Of 8 crystals of space group R-3m, one is sought whose Debye temperature comes to 366.5 K, within 10.0 K. Each candidate is calculated in turn with MACE-MPA-0 in MACE. From earlier calculations, the candidates have the following values of mean nearest-neighbour distance:

| candidate | mean nearest-neighbour distance (Å) |
|---|---|
| CoCu3 | 2.5341 |
| AlIn3N4 | 2.2587 |
| CsCrS2 | 2.6945 |
| Zr2Hf2SnO10 | 2.2081 |
| CoAg3 | 2.7789 |
| HfNb4C5 | 2.2603 |
| Mg3ZnSi2O8 | 1.8005 |
| Hf5Al2C3 | 2.4083 |

Among crystals of space group R-3m, a larger mean nearest-neighbour distance has mostly gone with a lower Debye temperature in earlier results, and the search uses this as a guide.

1. The search starts with CsCrS2, which gives 301.5 K.
2. To raise the result, a crystal with a smaller mean nearest-neighbour distance is taken: CoCu3 (2.5341 Å). Its result is 366.3 K.

At 366.3 K, CoCu3 reaches the target of 366.5 K, after two runs.